Biaxial strain in the (001) plane as a means of setting the strain normal to the plane of CrFeNi2 (Pmmm)

The aim here is to find the biaxial strain in the (001) plane for which CrFeNi2 (Pmmm) has a strain normal to the plane of −0.35 %, within 0.09 %, using PBE calculations in VASP 6.6.1. Runs are limited to -1.6, -0.8, +0.8 and +1.6 %, and no intermediate settings are available.

The initial calculation at +1.6 % yields −0.76 %. Physically, a crystal that is stretched in a plane usually gets thinner across it. As the value so far is too low, the next run was made with −0.8 %, which yields 0.44 %. The last two results define a straight line that meets the target at about +0.78 %. At +0.8 %, the nearest setting available, the value is −0.40 %. The result is within the tolerance of the target value, so no further runs are needed.